Finding a given transverse speed of sound among crystals of two elements

Goal: a transverse speed of sound of 2.686 km/s, within 0.040 km/s, among 14 crystals of two elements. Method EAM, program LAMMPS, one crystal per run.

From earlier calculations, mean nearest-neighbour distance is already available for each candidate:

| candidate | structure | mean nearest-neighbour distance (Å) |
|---|---|---|
| CoCu | Amm2 | 2.51 |
| CuPt7 | Fm-3m | 2.74 |
| Ta3W5 | Pmmm | 2.77 |
| Ta3Mo | P4/mmm | 2.82 |
| Ag3Pb | Cu3Au type | 3.06 |
| Co2Cu | C2/m | 2.50 |
| Fe4Pt | I4/mmm | 2.46 |
| PdPt3 | Pmmm | 2.75 |
| FePd5 | Cm | 2.68 |
| Ni3Pd | I4/mmm | 2.57 |
| Ag3Pt | Cu3Au type | 2.82 |
| AuPt7 | Fm-3m | 2.79 |
| TaW6 | C2/m | 2.74 |
| CoPt | NiAs type | 2.61 |

Earlier results for crystals of two elements show that a larger mean nearest-neighbour distance mostly goes with a lower transverse speed of sound. This guides the choice of candidates here.

Start with Ag3Pb: 1.265 km/s.

To bring the result up, Ni3Pd is calculated next, with a smaller mean nearest-neighbour distance of 2.57 Å. It gives 2.474 km/s.

This is too low, so the next candidate has a smaller mean nearest-neighbour distance: Co2Cu, with 2.50 Å. It gives 2.643 km/s.

A line through the last two points gives mean nearest-neighbour distance near 2.48 Å. Fe4Pt, at 2.46 Å, is nearest. Result 2.693 km/s.

This crystal fits. No further candidates checked.